# CeO2 (fluorite): the volume per atom as a function of the biaxial strain in the (001) plane

For CeO2 (fluorite), the volume per atom is to be brought to 13.510 Å³, within 0.030 Å³, by varying the biaxial strain in the (001) plane. Calculations with r2SCAN in VASP 6.6.1 supply the values. Results can be obtained at -1.5, -0.75, 0, +0.75 and +1.5 %, but not at intermediate settings.

Starting at -0.75 %, the calculation returns 13.238 Å³. It is established that stretching a crystal usually gives it more volume. With the value so far too low, the search continues at +0.75 %. The result is 13.522 Å³. With the target at 13.510 Å³, the result falls within the tolerance. The search therefore stops. By interpolation between the runs, the value of exactly 13.510 Å³ falls at about +0.687 %.